**Finding the biaxial strain in the (001) plane that gives Ni4AgAuSn2 (P4/mmm) the in-plane stress we want**

The question here is simple: which biaxial strain in the (001) plane gives Ni4AgAuSn2 (P4/mmm) an in-plane stress of -0.356 GPa, to within 0.070 GPa? We answer it step by step with MACE-MPA-0 calculations in MACE 0.3.16. Only the following settings are available for the runs: -1.5, -0.75, +0.75 and +1.5 %.

A first run at +1.5 % returns 0.786 GPa. At the moment the value is too high. It helps to recall that more stretching needs more tensile stress. Following this, we choose +0.75 %, and the result is 0.360 GPa. Fitting a straight line to the last two runs puts the target at about -0.51 %. Running at the nearest available setting, -0.75 %, we obtain -0.316 GPa. The result is close enough to the target value of -0.356 GPa, so no further runs are needed.